Choice of share of Br replaced by Cl for a target band gap of Rb2SnBr6 (Fm-3m)

The aim is to find the share of Br replaced by Cl at which the band gap of Rb2SnBr6 (Fm-3m) reaches 3.842 eV, within 0.080 eV. Calculations with HSE06@PBE in GPAW are used. The underlying structures come from a prior relaxation with PBEsol. Calculations are available only at 0, 33.3, 66.7, 83.3 and 100 %.

We start at 66.7 % and obtain 3.084 eV. This lies below the target. To find the direction, a second run is made at 83.3 %, which gives 3.324 eV. The step was too small. Going further, to 100 %, gives 3.835 eV. This satisfies the target within tolerance, and the search ends.